Our target is a density of 3.06 g/cm³ for VFeP2S6 (C2), within 0.01 g/cm³, and the setting to vary is the biaxial strain in the (001) plane. Each run is an rVV10 calculation in the unnamed plane-wave code. The choice is limited, as the calculations can be carried out only at -1, 0, +1 and +2 %.

Starting at 0 %, we obtain 3.08 g/cm³. So far the value is too high. Since stretching a crystal usually lowers its density, the next setting to try is +2 %, which gives 2.99 g/cm³. The runs at 0 % and +2 % fall either side of the target, so +1 %, lying between them, comes next. The result is 3.03 g/cm³. The target of 3.06 g/cm³ falls in the gap between two neighbouring settings, 0 % and +1 %, and neither result is within the tolerance. The search therefore stops with 0 % as the closest, at 3.08 g/cm³. Drawing a straight line between the two results suggests the target would be met at about +0.4 %.